Calculations with PBEsol in Quantum ESPRESSO 7.5 were used to find the shear strain between [0001] and [1-100] giving SiC (R3m) a minimum direct gap of 2.686 eV, within 0.006 eV. Runs were possible only at the following settings: 0, +1.12, +2.25 and +3.38 %.

A first run at 0 % gave 2.720 eV. After the first run at an extreme setting gave a value that was too high, the search was limited to settings on one side. The result for +1.12 % was 2.686 eV. The result fell within the tolerance, and no further runs were needed.